# InCo2CuO4 (C2/m): biaxial strain in the (001) plane required for a given volume per atom

We look for the biaxial strain in the (001) plane at which InCo2CuO4 (C2/m) has a volume per atom of 11.29 Å³, within 0.02 Å³. The runs use PET-OMat-S in UPET. The set of settings for which results can be obtained is limited to -1, 0, +1 and +2 %.

Starting at 0 % gives 11.02 Å³. The last result is too low, and stretching a crystal usually gives it more volume. Accordingly, +1 % is tried next. It yields 11.15 Å³.

A line through the last two points meets the target at about +2.1 %. The run at +2 %, the nearest setting, yields 11.29 Å³. This meets the target 11.29 Å³ within the tolerance. The search ends, having taken three runs.